For Ge3N4 (P6_3/m), the share of Ge replaced by Si is varied until the density comes to 4.581 g/cm³, within 0.100 g/cm³. The calculations use PBE in Quantum ESPRESSO. The choice of setting is restricted to 0, 33.3, 66.7, 83.3 and 100 %.

Run 1, at 0 %: 5.108 g/cm³. Because the first run sat at the edge of the range and its value was too high, the search can only move in one direction. 66.7 % is next and yields 3.881 g/cm³. A linear estimate from the last two runs puts the target near 29 %. The next run is at 33.3 %, the closest setting available, and gives 4.537 g/cm³. This is within the tolerance, and the search ends after three runs.